**Choosing the pressure for PH2SeC8F3 (P-1) to reach a set band gap**

The target is a band gap of 0.752 eV for PH2SeC8F3 (P-1), to within 0.030 eV. Runs with rVV10 in VASP 6.6.1 at different values of the pressure are used to locate it. The calculations are restricted to the following settings: 0, 1.5, 3 and 6 GPa.

The initial setting is 0 GPa, and it gives 1.280 eV. The starting setting was at one end of the range, and the value it produced is too high. This leaves only settings on one side to try. We therefore continue with 1.5 GPa, which yields 1.105 eV. The direction was right and the step too short. A run further on, at 3 GPa, gives 0.967 eV. Drawing a straight line through the two most recent points gives roughly 5.3 GPa for the target. The closest setting we can use is 6 GPa, and it yields 0.733 eV. This is within the tolerance of the target, so the search ends here.